# A crystal with a given density among crystals that contain nickel

Task: find which of 11 crystals that contain nickel has a density of 11.8 g/cm³ within 0.2 g/cm³, calculating the density with PET-OMAD-S in UPET 0.3.1 for one candidate at a time. Known mean atomic mass of each candidate:

```json
[
  {"candidate": "NiAsS", "structure": "P2_13", "mean atomic mass (u)": 55.23},
  {"candidate": "Ni4Mo", "structure": "I4/m", "mean atomic mass (u)": 66.14},
  {"candidate": "NiCuRu", "structure": "Imm2", "mean atomic mass (u)": 74.44},
  {"candidate": "AlGaNiRu", "structure": "P4mm", "mean atomic mass (u)": 64.12},
  {"candidate": "NiRu3", "structure": "P-6m2", "mean atomic mass (u)": 90.48},
  {"candidate": "Ni3Pb2O2", "structure": "R-3m", "mean atomic mass (u)": 88.93},
  {"candidate": "NiPdPtRu", "structure": "Pmmm", "mean atomic mass (u)": 115.32},
  {"candidate": "Al2InNi3", "structure": "P-3m1", "mean atomic mass (u)": 57.48},
  {"candidate": "Ni3Mo", "structure": "Pmmn", "mean atomic mass (u)": 68.01},
  {"candidate": "Ni3Sb", "structure": "P6_3/mmc", "mean atomic mass (u)": 74.46},
  {"candidate": "TlNi2Se2", "structure": "I4/mmm", "mean atomic mass (u)": 95.94}
]
```

The choice is guided by earlier results for crystals that contain nickel: a higher mean atomic mass mostly means a higher density.

First: Ni3Sb, giving 9.9 g/cm³.

The result is too low. NiRu3, with the higher mean atomic mass of 90.48 u, follows and gives 11.8 g/cm³.

The result meets 11.8 g/cm³ within the tolerance, and this crystal is the one looked for.